The effective electron mass of 12 crystals of space group Cm is calculated one by one with PBEsol (GPAW) until one reaches 0.286 mₑ within 0.020 mₑ.

Candidates with their band gap, as calculated before:

| candidate | band gap (eV) |
|---|---|
| YSc2In2N5 | 1.2 |
| Al3Ga2InAs3P3 | 1.3 |
| LuY2ScO6 | 3.9 |
| AlIn4P5 | 1.0 |
| AlCdAgTe3 | 0.4 |
| YScIn2N4 | 1.2 |
| Al2In6SbAsP6 | 0.5 |
| Al2In3SbP4 | 0.4 |
| ZnCd4Se5 | 0.6 |
| MgCd4HgSe6 | 0.5 |
| Zn2Al3InO8 | 2.2 |
| Y3Al3In2N8 | 1.2 |

Earlier results for crystals of space group Cm show that a larger band gap mostly goes with a larger effective electron mass. This guides the choice of candidates here. Began with AlCdAgTe3, which gives 0.078 mₑ. This is too low, so the next candidate has a larger band gap: AlIn4P5, with 1.0 eV. It gives 0.082 mₑ. To bring the result up, Al3Ga2InAs3P3 is calculated next, with a larger band gap of 1.3 eV. It gives 0.113 mₑ. Below target, so larger band gap next: Zn2Al3InO8, band gap 2.2 eV, gives 0.288 mₑ. That meets the target of 0.286 mₑ, so this crystal is the one looked for. Stopped after four runs.